Aim: find the pressure at which ScGaN2 (P4/mmm) has a lattice parameter c of 4.354 Å, within 0.004 Å, using PBEsol in GPAW. The only available settings are 0, 3, 6 and 12 GPa.

Starting at 3 GPa gives 4.377 Å. The current result is too high. This points to 6 GPa, because pressure usually shortens the lattice parameters, and the run at 6 GPa gives 4.356 Å. The result is within tolerance, which ends the search after two runs.